Finding the biaxial strain in the (0001) plane at which MoSe2 (P6_3/mmc) reaches a target band gap

The band gap of MoSe2 (P6_3/mmc) depends on the biaxial strain in the (0001) plane. Using HSE06@PBE in GPAW, we search for the setting that brings it to 1.166 eV, within 0.009 eV. The crystal structures had been relaxed with PBE+D3(BJ) before these calculations. Calculations can be carried out only at the following settings: -1.5, 0, +1.5 and +3 %.

The run at +1.5 % serves as a starting point and gives 1.116 eV.

Too low so far. To find out which way the value moves, we try +3 % and obtain 1.097 eV.

According to a straight line through the last two points, the target lies at roughly -2.4 %. At -1.5 %, the nearest available setting, the value is 1.192 eV.

A straight line through the last two runs reaches the target at about -0.3 %. The nearest available setting is 0 %, which gives 1.147 eV.

The results for the neighbouring settings -1.5 % and 0 % enclose the target of 1.166 eV, but both miss the tolerance. Of the two, 0 % is closer, at 1.147 eV. A linear fit between them suggests that the target would be met at about -0.6 %.